The aim is to find the strain along [001] under uniaxial stress at which the transverse strain of CaV2O6 (C2/m) reaches 0.173 %, within 0.010 %. Calculations with PBEsol in GPAW 26.7.0 are used to answer this. Runs can be carried out at -1, -0.5, +0.5 and +1 %, and at no other settings.

The first run, at +1 %, gives −0.085 %. Given that a crystal that is stretched in one direction usually shrinks across it, and that the present value is too low, the setting −0.5 % follows. Its result is 0.120 %.

From a straight line through the latest two points, the target is expected at about −0.89 %. The next run therefore uses −1 %, the closest available setting, and yields 0.172 %. In total three runs were needed, as this result falls within the tolerance.